## Matching a target maximum zone-centre phonon frequency without LO shift within a set of crystals that contain sodium

11 crystals that contain sodium are candidates. Goal: maximum zone-centre phonon frequency without LO shift 300.7 cm⁻¹ within 20.0 cm⁻¹. The maximum zone-centre phonon frequency without LO shift of each is computed in turn with PET-OMat-S in UPET.

The volume per atom of each candidate is known from earlier calculations:

| candidate | structure | volume per atom (Å³) |
|---|---|---|
| Na5BrCl4 | I4/mmm | 24.1 |
| NaLaSi4 | Pmmm | 21.6 |
| Na6SeS2 | I4/mmm | 24.7 |
| NaFeS2O8 | C2/m | 13.1 |
| NaNi4Sb12 | Im-3 | 23.5 |
| NaAuCl2 | P4/mmm | 22.3 |
| NaVS2 | R-3m | 18.3 |
| Na6AsN | P-6m2 | 21.5 |
| Na2Cu2MoO6 | C2/m | 12.7 |
| NaAu2 | P6/mmm | 19.7 |
| Na5I2Cl3 | C2/m | 27.9 |

The choice relies on earlier results for crystals that contain sodium: where the volume per atom is larger, the maximum zone-centre phonon frequency without LO shift is mostly lower.

Starting with Na6SeS2, the calculation gives 248.2 cm⁻¹.

That is too low. Next comes a crystal with a smaller volume per atom: NaNi4Sb12, at 23.5 Å³. It gives 200.5 cm⁻¹.

The result for NaNi4Sb12 moved away from the target, against the rule of thumb. Volume per atom is not all that counts. The search continues. Since the result is below the target, NaAuCl2 is chosen next for its smaller volume per atom of 22.3 Å³. Its result is 217.8 cm⁻¹.

The last two results, joined by a straight line, place the target near a volume per atom of 16.5 Å³. NaVS2, with 18.3 Å³, is closest of those left. Result: 294.0 cm⁻¹.

This crystal matches the target of 300.7 cm⁻¹. The search ends after four runs.